The question is this. Which of 9 crystals that contain bismuth has a minimum direct gap of 1.911 eV, within 0.040 eV? The minimum direct gap is calculated for one candidate at a time, with r2SCAN in GPAW 26.7.0.

Each candidate's formation energy is available from earlier calculations. These values appear in the table that follows.

| candidate | structure | formation energy (eV/atom) |
|---|---|---|
| LaAl2BiO6 | P-3m1 | -2.66 |
| Ge2Bi2Te3S2 | Cm | -0.12 |
| BiSeI | Pnma | -0.57 |
| CsK2Bi | Heusler | -0.53 |
| Bi5Sb3Te12 | Pm | -0.17 |
| SnBiPS6 | R3 | -0.21 |
| BiS2 | C2/m | -0.36 |
| ZrCoBi | half-Heusler | -0.45 |
| Bi3AsTe5Se | Cm | -0.20 |

Earlier results for crystals that contain bismuth show a pattern. Those with a higher formation energy mostly have a smaller minimum direct gap. This guides the choice of candidates.

We begin with Bi5Sb3Te12. The result is 0.869 eV.

This is too low. The next candidate should have a lower formation energy. We take CsK2Bi, with a formation energy of -0.53 eV/atom. It gives 0.998 eV.

The result lies below the target. We therefore turn to a crystal with a lower formation energy: BiSeI, at -0.57 eV/atom. Its value is 1.893 eV.

This crystal meets the requirement, and the search ends.